The question is which strain along [11-20] under uniaxial stress brings the density of NbW2Mo3C6 (P3m1) to 10.748 g/cm³, within 0.010 g/cm³. It is answered with MACE-MPA-0 in MACE. The data set covers 0, +1.5, +3 and +4.5 % and no other settings.

First run: at +4.5 %, 10.608 g/cm³. So far the result is too low. We know that stretching a crystal usually lowers its density. This points to +1.5 %, which gives 10.745 g/cm³. That is within the tolerance. In total the search took two runs.